## Maximum zone-centre phonon frequency without LO shift among crystals of space group Pmn2_1 that contain sulfur

Goal: a maximum zone-centre phonon frequency without LO shift of 178.6 cm⁻¹, within 5.0 cm⁻¹. Candidates: 8 crystals of space group Pmn2_1 that contain sulfur. Method: PBEsol in GPAW, one candidate per run.

The table below gives the volume per atom for each candidate. The values come from earlier calculations.

| candidate | volume per atom (Å³) |
|---|---|
| GaInS2 | 21.106 |
| LiGaS2 | 20.267 |
| FeTeS | 16.603 |
| Pb2SeS | 26.987 |
| LiGaSeS | 21.706 |
| FeSeS | 14.529 |
| GaInSeS | 22.568 |
| GaInTeS | 24.893 |

Among crystals of space group Pmn2_1 that contain sulfur, earlier results link volume per atom and maximum zone-centre phonon frequency without LO shift. A larger volume per atom mostly means a lower maximum zone-centre phonon frequency without LO shift. We pick candidates on that basis. The first candidate is FeSeS. Its maximum zone-centre phonon frequency without LO shift comes out as 413.5 cm⁻¹. That is too high. So a crystal with a larger volume per atom is next: Pb2SeS, with 26.987 Å³. It gives 179.1 cm⁻¹. So this is the crystal we wanted. It meets 178.6 cm⁻¹.